Our target is an effective hole mass of 3.4 mₑ, within 0.1 mₑ, among 9 crystals of space group Pnma. Candidates are calculated one at a time with LDA in VASP 6.6.1. The geometries used throughout were relaxed beforehand with r2SCAN+D3(BJ), a different method from the one used for the properties. The following table collects the minimum direct gap for each candidate, as obtained in earlier calculations.

| candidate | minimum direct gap (eV) |
|---|---|
| CO2 | 6.5 |
| Se2C | 2.2 |
| BiSI | 1.7 |
| CS2 | 2.9 |
| BiSCl | 1.8 |
| BiSeI | 1.4 |
| Te2C | 1.0 |
| BiIO | 2.0 |
| H9C14I | 2.5 |

Among crystals of space group Pnma, a larger minimum direct gap has mostly gone together with a larger effective hole mass in earlier results. This trend guides which candidate we try next. We begin with BiIO, whose effective hole mass comes out at 0.7 mₑ. Since the value is too low, the next candidate should have a larger minimum direct gap. We chose CO2, with 6.5 eV, and found 3.6 mₑ. Since the value is too high, the next candidate should have a smaller minimum direct gap. We chose H9C14I, with 2.5 eV, and found 3.4 mₑ. This meets the target of 3.4 mₑ within the tolerance, so the search ends with this crystal.